We search 11 crystals that contain titanium for one with a mean nearest-neighbour distance of 2.105 Å (to within 0.030 Å), calculating candidates one by one with PET-OMAD-S in UPET 0.3.1. The table below gives the known mean atomic mass of every candidate.

| candidate | structure | mean atomic mass (u) |
|---|---|---|
| Ti2NbCN2 | Imm2 | 38 |
| Ti3C2N | Immm | 30 |
| Ti3Ga | Cu3Au type | 53 |
| Ba3ZrTi2O9 | Amm2 | 50 |
| TiAlBi2O6 | R-3 | 59 |
| TiGaNi2 | Heusler | 59 |
| Ti3Hg | Cu3Au type | 86 |
| TiTa2WSi4 | Pmm2 | 88 |
| Zr2HfTiO8 | P2 | 45 |
| TiNbGe2 | Cmmm | 72 |
| TiAgIr2 | P4/mmm | 135 |

We are guided by a trend from earlier results for crystals that contain titanium: a higher mean atomic mass mostly comes with a larger mean nearest-neighbour distance.

We start with Ti3Ga, which gives 2.807 Å. To bring the value down, the search moves to a lower mean atomic mass and takes Ti3C2N (30 u), which gives 2.125 Å. This crystal is the one we were looking for, and the search ends here after two runs.